## Finding the pressure that gives Ge3Sn5O8 (Cm) a chosen lattice parameter a

For Ge3Sn5O8 (Cm), the question is at which pressure the lattice parameter a reaches 4.9028 Å, within 0.0060 Å. Calculations with rev-vdW-DF2 in VASP answer it one run at a time. The calculations can only be carried out at a fixed set of settings, namely 0, 0.5, 1 and 1.5 GPa.

The first run, at 0 GPa, gives 4.9802 Å. The value so far is too high. Since pressure usually shortens the lattice parameters, the next setting to try is 1 GPa, on the side this points to. It gives 4.8990 Å.

That result lies within the tolerance, and the search ends here, after two runs. If we interpolate between the runs, the setting for exactly 4.9028 Å comes out at about 0.953 GPa.